## Screening single layers that contain selenium by effective hole mass

This search asks which of 10 single layers that contain selenium has an effective hole mass of 1.37 mₑ to within 0.07 mₑ. Candidates are calculated one by one with PBEsol, using Quantum ESPRESSO 7.5.

Here are the minimum direct gaps of the candidates, from calculations done before.

```
candidate,minimum direct gap (eV)
SnSe2,1.09
Ge4TeSeS2,0.92
VReSe4,1.19
Sn4SeS7,1.37
Pb4TeSeS2,1.13
PdSeO3,1.39
Ge4TeSe3,0.80
Ge4SeS7,0.56
Sn4TeSeS2,0.81
HgBiSe2S,0.84
```

In earlier results for single layers that contain selenium, a larger minimum direct gap usually came with a larger effective hole mass. The search makes use of this. Our first choice is PdSeO3, with a result of 2.23 mₑ. The result is above the target. Next is SnSe2, with a smaller minimum direct gap of 1.09 eV, which gives 0.34 mₑ. Linear estimation from the last two results points to a minimum direct gap of about 1.25 eV. Next is VReSe4, closest at 1.19 eV, giving 1.36 mₑ. This crystal meets the target of 1.37 mₑ, so the search stops after three runs.